The uniaxial stress of Ti3PdSi4 (Pc) as a function of strain along [010] under uniaxial stress

The aim here is to find the strain along [010] under uniaxial stress that gives Ti3PdSi4 (Pc) a uniaxial stress of -0.716 GPa, within 0.100 GPa. I ran the calculations with PBE in VASP. Runs can be done at -2, -1, +1 and +2 % and at no other setting.

My first run was at +1 %. It gave 0.657 GPa.

The current value is too high. More stretching needs more tensile stress, so I chose -2 % as the next setting. It gave -1.017 GPa.

Following a straight line through the last two runs leads to about -1.5 %. The nearest available setting, -1 %, gave -0.374 GPa.

This search ended without a match. -2 % and -1 % are next to each other among the available settings, and their results enclose -0.716 GPa, yet both fall outside the tolerance. I record -2 % as the closest, with -1.017 GPa. Interpolating linearly between them puts the target at about -1.5 %.